Aim: find which of 10 crystals that contain tantalum has a minimum direct gap of 3.514 eV, within 0.070 eV. The minimum direct gap is calculated with r2SCAN in the unnamed code, one candidate at a time.

Earlier calculations give the formation energy of each candidate. The table lists them.

```
candidate  structure  formation energy (eV/atom)
TaVO5         P2_1/m                     -2.7486
TaAlPb2O6      Fm-3m                     -2.4306
La2TaN3O        Immm                     -2.0247
Ba2TaInO6     P4/mmm                     -2.9118
LiTaO3          R-3c                     -2.9334
MgTaNbO6     P-42_1m                     -3.0450
RbTaO3          Amm2                     -2.8330
LaTaSi2O8      I-4m2                     -3.0794
KSc2TaO6        P4mm                     -3.1272
Ca3Ta2O8        R-3m                     -3.1806
```

Guide for the search: in earlier results for crystals that contain tantalum, the minimum direct gap is mostly smaller where the formation energy is higher.

Ba2TaInO6 is calculated first. The minimum direct gap is 2.405 eV. The result is too low. Next is a crystal with a lower formation energy: Ca3Ta2O8, with -3.1806 eV/atom. It gives 4.795 eV. A linear estimate places the target near a formation energy of -3.0365 eV/atom. The next candidate is MgTaNbO6 (-3.0450 eV/atom), the closest of those remaining, with a result of 2.871 eV. A straight line through the last two results puts the target at a formation energy of about -3.0903 eV/atom. Of the candidates left, LaTaSi2O8 comes nearest with -3.0794 eV/atom, and it gives 3.553 eV. This crystal is the one sought. The search ends.